Strain along [100] under uniaxial stress required for a target mean nearest-neighbour distance in Pb2BrClF2 (P4mm)

The task is to find the strain along [100] under uniaxial stress at which the mean nearest-neighbour distance of Pb2BrClF2 (P4mm) reaches 2.7191 Å, within 0.0010 Å. This is determined by calculations with PET-MAD-S 1.6 in UPET. Runs are limited to -3, -1.5, 0, +1.5 and +3 %.

A first calculation at 0 % yields 2.7391 Å. So far the value is too high. It is known that stretching a crystal usually moves its atoms apart. The next setting is therefore -1.5 %, which gives 2.7292 Å. A linear estimate from the last two points puts the target near -3.0 %. The run at -3 %, the closest available setting, gives 2.7190 Å. The deviation from the target is within the tolerance, which ends the search.